## Reaching a chosen density in ZrTi3Si3Ge (Pm) by adjusting the biaxial strain in the (001) plane

This work finds, by PBEsol calculations with VASP, the biaxial strain in the (001) plane for which the density of ZrTi3Si3Ge (Pm) equals 5.190 g/cm³ to within 0.009 g/cm³. The accessible settings are limited to -1.6, -0.8, 0, +0.8 and +1.6 %.

Initially, at +1.6 %, the value is 5.140 g/cm³.

The value so far is too low. Since stretching a crystal usually lowers its density, the next run uses 0 % and gives 5.234 g/cm³.

A straight line through the last two runs reaches the target near +0.75 %. The nearest available setting, +0.8 %, gives 5.187 g/cm³.

This value is within the tolerance, and the search stops here after three runs.